### Mean nearest-neighbour distance of Ge (diamond) as a function of biaxial strain in the (111) plane

Ge (diamond): the biaxial strain in the (111) plane that gives a mean nearest-neighbour distance of 2.4620 Å within 0.0006 Å is sought. Each run uses r2SCAN in GPAW. The available settings are -0.75, 0, +0.75 and +1.5 %, and no others can be run.

First run at 0 % gives 2.4604 Å.

Current result: too low. Because stretching a crystal usually moves its atoms apart, +0.75 % is the setting to try next. The run gives 2.4621 Å.

This result is close enough to 2.4620 Å, and the search ends.

For exactly 2.4620 Å, interpolation gives about +0.706 %.